Among 12 films that contain sulfur, one with a work function of 5.16 eV, within 0.08 eV, is to be found. Candidates are calculated one by one with PBEsol in GPAW. We start from known values. The mean nearest-neighbour distance of each candidate has been calculated before, and the table shows the results.

```
candidate      crystal structure    film  mean nearest-neighbour distance (Å)
Pt3Se4S2(010)               C2/m  16.7 Å                                2.409
TiS(11-20)               WC type   8.1 Å                                2.407
FeS2(100)                   Pnnm   4.4 Å                                2.139
NbS(11-20)               WC type   8.2 Å                                2.462
ScCu2PS2(100)             I4/mmm   3.7 Å                                2.267
PdSeS(100)                Pca2_1  11.4 Å                                2.271
NbS2(001)                 rutile   9.9 Å                                2.361
CdPb2S3(100)                Immm   6.0 Å                                2.749
Nb2GeS(010)                 Imm2   6.9 Å                                2.508
KCrS2(11-20)                R-3m   3.6 Å                                2.491
ScS(110)               rock salt   5.5 Å                                2.501
CuSbS2(100)               Pmn2_1   5.8 Å                                2.365
```

Since earlier results for films that contain sulfur show the work function mostly falling as the mean nearest-neighbour distance rises, we choose candidates with this in mind.

For the first candidate, ScCu2PS2(100), we obtain a work function of 5.80 eV. This is too high, so we turn to a crystal with a larger mean nearest-neighbour distance: CuSbS2(100), with 2.365 Å. It gives 4.29 eV. A straight line through the last two results puts the target at a mean nearest-neighbour distance of about 2.309 Å. Of the remaining crystals, PdSeS(100) comes nearest (2.271 Å), and it gives 5.14 eV. Since this crystal meets the target, the search is finished after three runs.